This search targets a band gap of 3.21 eV (within 0.10 eV) among 11 crystals that contain yttrium. I calculate candidates one by one with PBEsol in the unnamed code. I start from the volume per atom values of the candidates, known from earlier calculations and collected in the following table.

<table>
<tr><th>candidate</th><th>structure</th><th>volume per atom (Å³)</th></tr>
<tr><td>YAl4N5</td><td>I4/mmm</td><td>9.9</td></tr>
<tr><td>GdY5</td><td>Amm2</td><td>31.2</td></tr>
<tr><td>Y2GaInO6</td><td>R3</td><td>12.6</td></tr>
<tr><td>LaYGe2O7</td><td>C2</td><td>14.7</td></tr>
<tr><td>Y3GaO</td><td>Pm-3m</td><td>20.0</td></tr>
<tr><td>Y3InN4</td><td>C2/m</td><td>13.9</td></tr>
<tr><td>Y2BiSb3Br2O8</td><td>I4mm</td><td>16.1</td></tr>
<tr><td>LuYZr2O7</td><td>Imma</td><td>12.7</td></tr>
<tr><td>YAl2BO6</td><td>R32</td><td>9.4</td></tr>
<tr><td>Y3Mg2Zn</td><td>P-3m1</td><td>24.8</td></tr>
<tr><td>YAl2</td><td>cubic Laves</td><td>19.8</td></tr>
</table>

Among crystals that contain yttrium, a larger volume per atom has mostly gone with a smaller band gap in earlier results, and I rely on this to choose among the candidates. I begin with GdY5 and find a band gap of 0.00 eV. The value lies below the target, so I select Y2BiSb3Br2O8, with a smaller volume per atom of 16.1 Å³. I find 0.67 eV. Since the value is too low, the next candidate should have a smaller volume per atom. I take YAl2BO6 (9.4 Å³), which yields 3.23 eV. YAl2BO6 reaches the target with 3.23 eV, after three runs in total.